Finding the pressure that sets the mean nearest-neighbour distance of BN (zinc blende)

Worked exercise: using r2SCAN in GPAW, determine the pressure for which the mean nearest-neighbour distance of BN (zinc blende) equals 1.5474 Å to within 0.0010 Å. Runs are available at 0, 4, 8, 12 and 16 GPa only, so the answer must be sought among these settings.

At 0 GPa the calculation gives 1.5623 Å. Our value is too high at this stage. Since pressure usually brings the atoms closer together, the next setting to try is 4 GPa, and it gives 1.5571 Å. A straight line through the last two runs reaches the target at about 11.5 GPa. The nearest available setting is 12 GPa, which gives 1.5473 Å. That result is close enough to the target of 1.5474 Å, and the search ends after three runs.